## Looking for the right volume per atom among crystals of space group P6_3mc

Here we have 11 crystals of space group P6_3mc, and we want the one whose volume per atom is 11.80 Å³, within 0.50 Å³. We'll compute volume per atom candidate by candidate with PBE in SIESTA 5.4.2. We already have the mean atomic mass for every candidate, listed below.

```
candidate  mean atomic mass (u)
NaSnP                      57.6
NaHgP                      84.9
AuGeN                      94.5
TiSiC2                     25.0
ZrSiC2                     35.8
SiSn6O8                    57.9
MoC                        54.0
HfSiC2                     57.6
HfC                        95.3
NbSiC2                     36.3
NaGeN                      36.5
```

Looking at earlier results for crystals of space group P6_3mc, we see that a higher mean atomic mass usually comes with a larger volume per atom. That tells us where to look.

Our first calculation is for NaHgP, and it gives 25.57 Å³.

Since the result is above the target, we pick TiSiC2 with its lower mean atomic mass of 25.0 u. That gives 11.97 Å³.

So this is the crystal we were looking for.